### A computational search of crystals of three elements for a specified degree of spin polarisation near the Fermi level

Using PBE in CP2K, we calculate the degree of spin polarisation near the Fermi level of 10 crystals of three elements in sequence until one reaches 100 % within 2 %. For each candidate, the mean nearest-neighbour distance is known from earlier calculations and is listed below.

<table>
<tr><th>candidate</th><th>structure</th><th>mean nearest-neighbour distance (Å)</th></tr>
<tr><td>LaCrGe3</td><td>P6_3/mmc</td><td>2.654</td></tr>
<tr><td>La2NiO4</td><td>I4/mmm</td><td>2.217</td></tr>
<tr><td>TiFeO3</td><td>R-3</td><td>1.933</td></tr>
<tr><td>MnGaPt2</td><td>Heusler</td><td>2.702</td></tr>
<tr><td>MnIrSb</td><td>half-Heusler</td><td>2.664</td></tr>
<tr><td>BaVO3</td><td>cubic perovskite</td><td>2.156</td></tr>
<tr><td>AlCo2Ag</td><td>P4/mmm</td><td>2.621</td></tr>
<tr><td>Fe2PdPt</td><td>C2/m</td><td>2.689</td></tr>
<tr><td>V3InN4</td><td>Pm-3m</td><td>2.167</td></tr>
<tr><td>HfCoSi</td><td>half-Heusler</td><td>2.502</td></tr>
</table>

Earlier results for crystals of three elements show that a larger mean nearest-neighbour distance mostly goes with a lower degree of spin polarisation near the Fermi level, which guides the choice of candidates.

The first candidate is La2NiO4, with a degree of spin polarisation near the Fermi level of 73 %. The result falls short of the target. We turn to TiFeO3, whose mean nearest-neighbour distance is smaller at 1.933 Å, and obtain 100 %. After two runs, this crystal is identified as the one sought.